A target formation energy among crystals that contain titanium

The target is a formation energy of -2.14 eV/atom, within 0.10 eV/atom. The candidates are 11 crystals that contain titanium. Each is calculated in turn with PBEsol in VASP. The table below lists the known mean atomic mass of each candidate.

```
candidate    structure  mean atomic mass (u)
TiW2CN2           Amm2                  75.9
NaTiAgWO6           R3                  45.9
TiFeO3             R3c                  30.3
ZrTi3S4O4           Cm                  35.6
TiW3             Fm-3m                 149.8
TiTa2Nb2N5       P-6m2                  66.6
TiTaCo9W          P4mm                  78.6
ZrTi3N4           Cmmm                  36.4
Zr3Hf2TiN4          Cm                  73.5
ZrTi2Si3O12         P1                  25.7
HfTi2TaO8         Cmmm                  48.6
```

Among crystals that contain titanium, a higher mean atomic mass mostly goes with a higher formation energy. Earlier results show this. We use it to pick the next candidate.

We start with TiW2CN2. The result is -0.67 eV/atom.

The result lies above the target. So we move to a lower mean atomic mass. ZrTi2Si3O12, with 25.7 u, gives -2.99 eV/atom.

A straight line through the last two results puts the target at a mean atomic mass of about 44.1 u. Among those left, NaTiAgWO6 comes nearest, at 45.9 u. It gives -2.14 eV/atom.

That is the crystal we wanted. The search took three runs.